This search concerns ScAlInN3 (P3m1): which strain along [0001] under uniaxial stress gives a density of 5.719 g/cm³, within 0.006 g/cm³? Each run is a PET-OMat-S calculation in UPET 0.3.1. Only the settings 0, +1, +2 and +3 % are available, so the search is limited to these values.

We start at +2 % and get 5.681 g/cm³.

So far the result is too low. We know that stretching a crystal usually lowers its density, so the next run uses 0 %. It gives 5.760 g/cm³.

Following a straight line through the two latest results, the target should lie near +1.0 %. The run at +1 %, the nearest setting, gives 5.721 g/cm³.

This meets the target of 5.719 g/cm³ within the tolerance. The search is complete.